Selecting from crystals of space group Pmn2_1 by formation energy

Here the question is which of 11 crystals of space group Pmn2_1 reaches a formation energy of -0.49 eV/atom, within 0.05 eV/atom. The candidates are calculated with LDA in VASP, one at a time.

For each candidate, the mean nearest-neighbour distance is known from earlier calculations:

| candidate | mean nearest-neighbour distance (Å) |
|---|---|
| Al2AsN | 2.02 |
| ZrPtSi2 | 2.56 |
| ScVSi2 | 2.45 |
| PtIrGe2 | 2.46 |
| GaAlN2 | 1.90 |
| Al2SbAs | 2.49 |
| SiGeO4 | 1.80 |
| Pd2GePb | 2.57 |
| FeHO2 | 1.35 |
| NiPdSn2 | 2.56 |
| AlNi2Bi | 2.46 |

In earlier results for crystals of space group Pmn2_1, the mean nearest-neighbour distance and the formation energy have mostly risen together, so that a larger mean nearest-neighbour distance usually means a higher formation energy. We follow this pattern when choosing the next candidate.

First we calculate NiPdSn2 and obtain -0.39 eV/atom. This is too high, so a crystal with a smaller mean nearest-neighbour distance comes next: Al2SbAs, with 2.49 Å. It gives -0.28 eV/atom. The rule of thumb does not hold for Al2SbAs, whose result lies further from the target. Clearly more than the mean nearest-neighbour distance counts here, and we continue. Since the result is above the target, the next candidate should have a smaller mean nearest-neighbour distance. We pick ScVSi2 (2.45 Å), which gives -0.67 eV/atom. Below the target: a larger mean nearest-neighbour distance is needed, and PtIrGe2, at 2.46 Å, gives -0.47 eV/atom. That is close enough to -0.49 eV/atom, and the search ends with this crystal.